A target minimum direct gap among crystals that contain selenium

This section searches 12 crystals that contain selenium for a minimum direct gap of 1.22 eV within 0.09 eV. Each candidate is calculated in turn with LDA in GPAW. The crystal structures come from an earlier relaxation with HSE06+D3. The table below lists the known mean atomic mass of every candidate.

| candidate | mean atomic mass (u) |
|---|---|
| Al2Se5 (C2/m) | 64.12 |
| AsSe2 (C2) | 77.62 |
| GaSe (P-6m2) | 74.35 |
| InSe (R3m) | 96.90 |
| Bi6Te3Se4S2 (P-1) | 134.45 |
| Ga8Se5S3 (P3m1) | 65.55 |
| Bi4As2Se3 (P-3m1) | 135.85 |
| ZrSn3Se8 (P-3m1) | 89.93 |
| Se2C (P4_2/mnm) | 56.65 |
| H3SeC4 (P2_1/c) | 16.25 |
| Bi6Te3Se4S2 (Cm) | 134.45 |
| Zr3SeS5 (R3) | 56.99 |

For crystals that contain selenium, earlier results link a higher mean atomic mass to a mostly smaller minimum direct gap, and the search relies on this link.

We begin with ZrSn3Se8, which gives 0.28 eV. This is too low, so we turn to a crystal with a lower mean atomic mass: Zr3SeS5, with 56.99 u, which gives 1.21 eV. With this value within the tolerance, the search has found its crystal after two runs.